Which of the crystals of three elements has the wanted maximum zone-centre phonon frequency without LO shift

Which of 12 crystals of three elements has a maximum zone-centre phonon frequency without LO shift of 198.23 cm⁻¹, within 20.00 cm⁻¹? The maximum zone-centre phonon frequency without LO shift is calculated for one candidate at a time with PET-OMAD-S in UPET 0.3.1. The mean atomic mass of each candidate is listed below. These values are already known.

| candidate | mean atomic mass (u) |
|---|---|
| ReMoO6 (P6/mmm) | 47.3 |
| InCuSe2 (P3m1) | 84.1 |
| CdPb2S3 (P-3m1) | 103.8 |
| In7As2P5 (C2) | 79.2 |
| TlCu2Se2 (I4/mmm) | 97.9 |
| Ta2NbC3 (C2/m) | 81.8 |
| K5NaSe3 (P-62m) | 50.6 |
| Sc4AlN5 (R-3m) | 27.7 |
| HgSnSe2 (P-4m2) | 119.3 |
| Al4AuPd (R-3m) | 68.6 |
| Al2NiCu (R3m) | 44.1 |
| ScInN2 (R3m) | 46.9 |

The candidates are crystals of three elements. In earlier results for such crystals, a higher mean atomic mass mostly went with a lower maximum zone-centre phonon frequency without LO shift. This rule guides the search. In7As2P5 goes first and gives 331.21 cm⁻¹. Since this exceeds the target, the search moves to a higher mean atomic mass. TlCu2Se2 has 97.9 u and gives 194.82 cm⁻¹. Its value meets the target of 198.23 cm⁻¹. This is the crystal that was looked for.